Among 13 crystals of three elements, we looked for one with an effective hole mass of 0.9 mₑ, within 0.1 mₑ. The effective hole mass was calculated with LDA in GPAW, candidate by candidate. We did not relax the structures here. That had been done earlier with PBE. Earlier work had computed the band gap for all candidates. The values follow.

```
candidate     structure  band gap (eV)
Zn3Te2Se           Imm2            0.7
VCoSi      half-Heusler            0.5
ZrSeS        I2_12_12_1            1.7
ScCuS2            I-42d            1.1
Si5GeC6            P3m1            1.7
Pb2TeS               Pm            0.4
Sr3Se2S           P-6m2            2.1
LiAlO2         P4_12_12            4.5
TaNbSe5              Cm            0.4
Ga3InN4              Cm            0.9
Pb2SeS             Imma            0.3
Ga2TeS2              P1            0.9
Ti2GeO6              C2            3.5
```

Among crystals of three elements, a larger band gap had mostly gone with a larger effective hole mass in earlier results. We used this to choose.

A first calculation on Si5GeC6 gave an effective hole mass of 0.6 mₑ.

Below the target. A crystal with a larger band gap was needed. We took Sr3Se2S (2.1 eV), which gave 0.9 mₑ.

This crystal met the target of 0.9 mₑ. The search ended.